At which biaxial strain in the (0001) plane does La4ZrSi2O12 (R-3) have a mean nearest-neighbour distance of 1.9544 Å, within 0.0009 Å? The calculations below, done with r2SCAN in VASP, answer this. The available settings for runs are -2.4, -1.6, -0.8 and 0 %, and no others.

At 0 %, the first run gives 1.9615 Å.

The value so far is too high. Since stretching a crystal usually moves its atoms apart, the next run was −0.8 %, which gave 1.9549 Å.

The result is within the tolerance. The search is finished after two runs.